We search for the share of Cl replaced by Br at which the lattice parameter c of ScAlCl6 (R-3) reaches 17.019 Å within 0.060 Å, computing each run with PBE in VASP. We restrict the calculations to the settings 0, 33.3, 66.7, 83.3 and 100 %, since the setup admits no others.

We start at 0 % and obtain 16.646 Å. With the first setting at the edge of the range and its value too low, the search has only one direction to go. It proceeds to 33.3 %, which gives 17.044 Å. That meets the tolerance, so no further run is needed.